I want to find the share of Zn replaced by Mg at which the Young's modulus of Zn3Be2O5 (Imm2) reaches 147.96 GPa, within 1.00 GPa, using MACE-MPA-0+D3(BJ) calculations in MACE 0.3.16. Runs are possible at 0, 33.3, 66.7 and 100 % and at no other setting.

First setting tried: 0 %. Result: 168.84 GPa. My starting point was already at the end of the range, and the result there was too high. That leaves only one direction to go, so the next run was 33.3 %, which gave 163.39 GPa. Still short of the target after a step the right way. I tried 100 %, further on: 148.14 GPa. Good enough: the result is within tolerance, and I made three runs in total.